The aim is to locate the pressure for which the density of Sb2TeS2 (I4/mmm) comes to 6.067 g/cm³ within 0.030 g/cm³, using PBEsol in VASP. The choice is restricted to 0, 2, 4 and 8 GPa, since those are the only settings at which runs can be made.

The search begins at 0 GPa, which gives 5.879 g/cm³. The value so far is too low, and since pressure raises the density, the next setting to try is 2 GPa, which gives 6.070 g/cm³. The result is within the tolerance, which ends the search after two runs.